For AlPS4 (P-42c), we look for the biaxial strain in the (001) plane at which the mean nearest-neighbour distance comes to 2.112 Å, allowing a deviation of 0.001 Å. Each run uses PBE+D3(BJ) in GPAW 26.7.0. Calculations are available only at the following settings: 0, +0.8, +1.6 and +2.4 %.

At +0.8 %, the first result is 2.109 Å.
Physics tells us that stretching a crystal usually moves its atoms apart. With the current value too low, the search moves to +2.4 %, which gives 2.115 Å.
Drawing a straight line through the last two points gives an estimate of about +1.60 %. We run the nearest setting, +1.6 %, and get 2.112 Å.
We have reached the target of 2.112 Å within the tolerance, so we stop.